# Adjustment of biaxial strain in the (0001) plane to reach a set minimum direct gap for KBiTe2 (R-3m)

The question was at which biaxial strain in the (0001) plane the minimum direct gap of KBiTe2 (R-3m) would be 1.696 eV, with a tolerance of 0.007 eV. It was answered by runs with HSE06@PBE in GPAW 26.7.0. Structural relaxation had been carried out earlier with a different method, PBE. At no setting other than -0.8, 0, +0.8 and +1.6 % was a run possible.

At 0 %, the starting point, the result was 1.781 eV. Because the value was too high and the direction of change was not yet known, +0.8 % was tried next, with a result of 1.736 eV. A straight line through the last two runs reached the target at about +1.51 %. The nearest available setting, +1.6 %, gave 1.692 eV. This lay within the tolerance, and no further settings were tried.